Which of the crystals that contain selenium has the wanted volume per atom

Among 13 crystals that contain selenium, one is sought whose volume per atom lies within 0.30 Å³ of 28.74 Å³. Candidates are calculated one after the other, using r2SCAN+rVV10 in the unnamed code.

The mean atomic mass of each candidate is already known and listed below.

| candidate | structure | mean atomic mass (u) |
|---|---|---|
| CdCoSe2 | P-4m2 | 82 |
| ZnSnSe2 | P-6m2 | 86 |
| In3SbTe3Se3 | Pm | 109 |
| Sn2Pb2TeSe2S | P4/mmm | 121 |
| Cd2TeSe | R3m | 108 |
| TiNb2SnSe4S4 | C2/m | 66 |
| Ga5SbTe7Se2 | P3m1 | 101 |
| Sc3SbTe3Se3 | Pm | 88 |
| Ti3Te5Se | R3 | 96 |
| Sn4Te2SeS | Pm | 105 |
| Cd2SeS | P4/mmm | 84 |
| Sn2SeS | Pmn2_1 | 87 |
| Zn5PbTe3Se3 | P3m1 | 96 |

The choice is guided by earlier results for crystals that contain selenium. In these, a higher mean atomic mass mostly comes with a larger volume per atom.

The first run is for TiNb2SnSe4S4. Its volume per atom is 21.66 Å³. Too low. Ga5SbTe7Se2 is chosen next for its higher mean atomic mass of 101 u. The result is 26.75 Å³. The value falls short. Moving to a higher mean atomic mass, the next candidate is In3SbTe3Se3 (109 u). It gives 28.59 Å³. The crystal meets the target. No further candidates are needed.